This search goes through 9 films that contain vanadium, one at a time, until one shows an ionisation energy of 5.4 eV within 0.1 eV. Method: r2SCAN in VASP 6.6.1. Geometries come from an earlier relaxation with PBE. Band gap of each candidate, from earlier calculations:

```json
[
  {"candidate": "NbVO5(100)", "crystal structure": "Pmn2_1", "film": "9.3 Å", "band gap (eV)": 1.95},
  {"candidate": "HfVO4(110)", "crystal structure": "I4_1md", "film": "4.7 Å", "band gap (eV)": 0.30},
  {"candidate": "LaVO4(100)", "crystal structure": "I4_1/amd", "film": "7.5 Å", "band gap (eV)": 3.48},
  {"candidate": "V2Mn2O7(110)", "crystal structure": "C2/m", "film": "5.1 Å", "band gap (eV)": 1.58},
  {"candidate": "VAlO4(100)", "crystal structure": "I-4m2", "film": "7.4 Å", "band gap (eV)": 1.57},
  {"candidate": "TiVO4(010)", "crystal structure": "Cmmm", "film": "6.6 Å", "band gap (eV)": 0.39},
  {"candidate": "CaV2O6(110)", "crystal structure": "C2/m", "film": "10.4 Å", "band gap (eV)": 2.79},
  {"candidate": "BiVO4(110)", "crystal structure": "I4_1/amd", "film": "10.5 Å", "band gap (eV)": 2.82},
  {"candidate": "NbVO4(100)", "crystal structure": "I-4m2", "film": "3.9 Å", "band gap (eV)": 0.53}
]
```

The choice follows earlier results for films that contain vanadium: those with a larger band gap mostly have a higher ionisation energy as well.

1. The search begins with VAlO4(100), whose ionisation energy is 8.4 eV.
2. Since the value is too high, HfVO4(110) is tried next for its smaller band gap of 0.30 eV. It gives 5.2 eV.
3. Following a straight line through the last two results, a band gap of about 0.38 eV should fit. TiVO4(010), with 0.39 eV, is the nearest remaining and gives 5.7 eV.

Ending the search here. From the results so far and the guiding rule, the wanted crystal should have its band gap between 0.30 eV and 0.39 eV. No candidate left untried falls between these values. Closest so far: HfVO4(110) at 5.2 eV.